The target here is a density of 3.054 g/cm³ for SiC (P3m1), accepted within 0.010 g/cm³. Runs at different values of the biaxial strain in the (0001) plane are calculated with r2SCAN in VASP until one meets it. Runs are available only at the following settings: -1.5, 0, +1.5 and +3 %.

The search starts at 0 %, where the result is 3.225 g/cm³. The next setting follows from the fact that stretching a crystal usually lowers its density. Since the value so far is too high, the run is made at +3 %, and the result is 3.054 g/cm³. With this result inside the tolerance, the workflow stops, having used two runs in total.